### Tuning the mean nearest-neighbour distance of MgSiO3 (C2/m) through the thickness of a film with (001) faces

Which thickness of a film with (001) faces brings the mean nearest-neighbour distance of MgSiO3 (C2/m) to 1.7070 Å, give or take 0.0005 Å? The answer comes from MACE-MPA-0 calculations in MACE 0.3.16. The data set covers 5.6, 11.1, 16.7 and 22.2 Å and no intermediate settings.

A first calculation at 16.7 Å yields 1.7091 Å. Too high so far. A single point cannot tell which way the value moves, so another run is made at 22.2 Å, giving 1.7105 Å. The wrong way, then. A run on the opposite side, at 11.1 Å, gives 1.7067 Å. That result is close enough to 1.7070 Å, and the search stops after three runs.